Goal: find the pressure that gives CdTe (zinc blende) a volume per atom of 32.952 Å³, to within 0.100 Å³. Each run is a PBEsol calculation in Quantum ESPRESSO. The search is limited to 0, 1, 2, 3 and 4 GPa. Runs at other settings are not possible.

We start at 0 GPa. The result is 34.364 Å³. So far the result is too high. We know that pressure lowers the volume per atom. This points to 1 GPa, which gives 33.594 Å³.

The linear estimate is about 1.8 GPa. We use 2 GPa, the nearest setting, and obtain 32.913 Å³. This lies within the tolerance of the target. The search took three runs.

The runs appear below in the order in which they were done.

```
pressure (GPa),volume per atom (Å³)
0,34.364
1,33.594
2,32.913
```